**A chosen minimum optical phonon frequency sought among crystals that contain carbon**

Target: a minimum optical phonon frequency of 82.78 cm⁻¹ within 4.00 cm⁻¹, among 9 crystals that contain carbon. Each candidate is calculated in turn with PET-MAD-S 1.6+D3(BJ) in UPET 0.3.1. Known bulk moduli of the candidates, taken from earlier calculations, are listed below.

| candidate | bulk modulus (GPa) |
|---|---|
| TiSi4C5 (R3m) | 201.20 |
| HgH4C3I2N (P-1) | 9.69 |
| AgC2N3 (Cmcm) | 23.37 |
| SiSnC2 (P3m1) | 176.32 |
| TiSiC2 (P6_3mc) | 186.66 |
| H6Se4C13 (P-1) | 10.07 |
| HfSiC2 (P6_3mc) | 166.47 |
| ZrSiC2 (P6_3mc) | 161.01 |
| In2CS (P3m1) | 75.98 |

Previous results for crystals that contain carbon mostly pair a higher bulk modulus with a higher minimum optical phonon frequency, and candidates are chosen accordingly.

1. First candidate: In2CS, 70.82 cm⁻¹.
2. Since the result falls short, the next pick has a higher bulk modulus: ZrSiC2 at 161.01 GPa, yielding 81.74 cm⁻¹.

This crystal is the one looked for, and the search ends here.